Among 10 crystals of two elements, one is sought whose density equals 9.74 g/cm³ to within 0.40 g/cm³. Candidates are calculated in turn with PBE+rVV10L, using VASP.

The mean atomic mass is already known for each candidate and is listed below:

```
candidate,structure,mean atomic mass (u)
BN,Fmm2,12.4
WC,WC type,97.9
ZnPt3,Cu3Au type,162.7
Cu3Sn,Pmmn,77.3
NbAg,R-3m,100.4
IrSn2,fluorite,143.2
AlSb,Pmmn,74.4
NbRu,CsCl type,97.0
CaTe,rock salt,83.8
AlAg,R-3m,67.4
```

Earlier results for crystals of two elements show that those with a higher mean atomic mass mostly have a higher density. This guides the choice of candidates.

The first calculation concerns WC, and the result is 15.55 g/cm³.

The value lies above the target. The search therefore turns to AlAg, whose mean atomic mass of 67.4 u is lower, and obtains 6.70 g/cm³.

According to a linear estimate, a mean atomic mass of approximately 77.9 u should meet the target. The nearest of the remaining crystals is Cu3Sn, whose mean atomic mass is 77.3 u, and the calculation gives 8.92 g/cm³.

Drawing a straight line through the last two points, one expects the target at a mean atomic mass of roughly 81.0 u. CaTe, with 83.8 u, lies nearest to this and yields 4.34 g/cm³.

The calculation for CaTe does not follow the rule of thumb, as the result moves away from the target. Other factors besides the mean atomic mass are evidently involved, and further candidates are considered. Since the value is too low, NbRu is calculated next, its mean atomic mass (97.0 u) being higher. The result is 10.10 g/cm³.

This crystal therefore meets the requirement, and the search ends.